## Adjustment of pressure to set the volume per atom of WO3 (Pbcn)

Target: a volume per atom of 12.81 Å³ for WO3 (Pbcn), to within 0.10 Å³. Variable: pressure. Calculations: MACE-MPA-0, MACE. Calculations are available only at 0, 4, 8 and 12 GPa.

Run 1: 0 GPa, result 14.40 Å³.

The result is too high. The next setting, 8 GPa, was taken on the side indicated by the fact that pressure lowers the volume per atom. It gave 12.76 Å³.

The deviation from the target 12.81 Å³ is within the tolerance, so the search stops here.

Exactly 12.81 Å³ corresponds, by interpolation between the runs, to about 7.76 GPa.